# A target elastic constant C13 sought across crystals of three elements

The aim is to identify, among 12 crystals of three elements, a crystal whose elastic constant C13 is 54 GPa to within 2 GPa. Candidates are calculated one after another with PBE+D3 using SIESTA 5.4.2. The table below lists, for each candidate, the mean nearest-neighbour distance obtained in earlier calculations.

| candidate | structure | mean nearest-neighbour distance (Å) |
|---|---|---|
| Zn2TeSe | P3m1 | 2.5304 |
| ZnSnAs2 | I-42d | 2.5162 |
| MgGeN2 | R3m | 1.9017 |
| CsKF2 | P4/mmm | 2.8812 |
| Ca2AsCl | P3m1 | 2.8240 |
| Bi2SeO2 | R-3m | 2.4954 |
| ZnGeAs2 | I-42d | 2.4631 |
| Mg2PBr | R3m | 2.5121 |
| LiInTe2 | I-42d | 2.7489 |
| Li4AsH | I4_1/a | 1.9356 |
| CdSnO3 | R32 | 2.1495 |
| CsAgF2 | P4/mmm | 2.7859 |

The search draws on a tendency seen in earlier results for crystals of three elements, where those with a larger mean nearest-neighbour distance mostly have a lower elastic constant C13.

The first candidate is Ca2AsCl, with an elastic constant C13 of 22 GPa.

Too low, so the search moves to a smaller mean nearest-neighbour distance. ZnGeAs2, with 2.4631 Å, gives 53 GPa.

With this result the target of 54 GPa is met within the tolerance, and this crystal is therefore the answer.